This search covers 9 films that contain cadmium and targets an ionisation energy of 5.81 eV within 0.03 eV. The ionisation energy is calculated for each candidate in turn, with PBE+D3(BJ) in SIESTA 5.4.2. Before the calculations, the structures were relaxed using PBE.

For each candidate, the band gap is already known from earlier calculations:

\begin{tabular}{lrrr}
\hline
candidate & crystal structure & film & band gap (eV) \\
\hline
Zn4CdTeS4(11-20) & R3m & 6.0 Å & 2.1 \\
ZnCdTe2(11-20) & P3m1 & 9.0 Å & 1.9 \\
CdSO4(100) & Pmn2\_1 & 9.9 Å & 2.7 \\
BeCdTeSe(11-20) & P3m1 & 6.2 Å & 2.1 \\
Mg2ZnCdO4(11-20) & R3m & 7.8 Å & 1.3 \\
ZnCd2Te3(100) & I-4m2 & 6.8 Å & 1.7 \\
ZnCd2Se3(100) & I-4m2 & 8.5 Å & 1.6 \\
Zn3CdS4(11-20) & P3m1 & 5.9 Å & 2.7 \\
Cd5Se2S3(11-20) & R3m & 4.3 Å & 2.3 \\
\hline
\end{tabular}

We are guided by a trend from earlier results for films that contain cadmium: a larger band gap mostly comes with a higher ionisation energy.

The first candidate is Zn3CdS4(11-20), with an ionisation energy of 6.01 eV. To bring the value down, the search moves to a smaller band gap and takes Cd5Se2S3(11-20) (2.3 eV), which gives 5.82 eV. That matches the target of 5.81 eV, so this is the crystal sought.